For Sn2SeS3 (R-3m), we search for the biaxial strain in the (0001) plane that gives a maximum zone-centre phonon frequency without LO shift of 307.2 cm⁻¹ within 0.4 cm⁻¹. The runs use PBEsol in the unnamed plane-wave code. Calculations are available only at -2.4, -1.2, 0, +1.2 and +2.4 %.

A first run at +2.4 % yields 303.1 cm⁻¹. The search began at an end of the available settings. That result falls short of the target. The next candidate is +1.2 %, on the only side left. It yields 305.1 cm⁻¹. Drawing a straight line through the last two results points to about -0.1 %. At the nearest setting, 0 %, the result is 307.3 cm⁻¹. This value is close enough to 307.2 cm⁻¹. The search is complete after three runs.